## The strain along [100] under uniaxial stress at which Zr2Ru3MoSi3 (Amm2) reaches a target density

At which strain along [100] under uniaxial stress does the density of Zr2Ru3MoSi3 (Amm2) reach 8.04 g/cm³, within 0.01 g/cm³? r2SCAN calculations in VASP answer this. Only -2, -1, 0, +1 and +2 % are available as settings for the runs.

The search begins at 0 %, which gives 8.08 g/cm³.

We know that stretching a crystal usually lowers its density. With the current value too high, this points to +2 %, which yields 8.04 g/cm³.

This matches the target 8.04 g/cm³ within the tolerance, so no further run is needed. The search uses two runs.